Screening crystals of three elements for a target effective electron mass

Among 13 crystals of three elements, which one has an effective electron mass of 0.214 mₑ? The tolerance is 0.030 mₑ. Candidates are calculated one after another with AM05 in VASP 6.6.1. For each candidate, the band gap is already available from earlier calculations. These values are collected in the following table.

| candidate | band gap (eV) |
|---|---|
| Zn3Te2Se (P3m1) | 0.64 |
| ZnCd2Te3 (Cmc2_1) | 0.87 |
| Be4Se3O (P-43m) | 1.51 |
| Y2Ga3N5 (R-3m) | 1.23 |
| CuAgCl2 (R3m) | 0.41 |
| AlInSe2 (Pmn2_1) | 1.27 |
| Rb2PbO3 (Cmcm) | 1.34 |
| Cs2PtC2 (P-3m1) | 1.16 |
| HfPN3 (Amm2) | 0.81 |
| Al3GaOs2 (C2) | 0.45 |
| Ta2Pb2O7 (Fd-3m) | 1.59 |
| ScNbO4 (Cmmm) | 1.96 |
| LaTaO4 (P-4m2) | 1.99 |

Earlier results indicate a rule for crystals of three elements. Those with a larger band gap mostly show a larger effective electron mass. The search relies on this rule.

The search begins with Al3GaOs2, which gives an effective electron mass of 0.542 mₑ. The value is above the target. The next candidate needs a smaller band gap. CuAgCl2 has 0.41 eV and gives 0.210 mₑ. This matches the target of 0.214 mₑ within the tolerance. It is the crystal that was sought.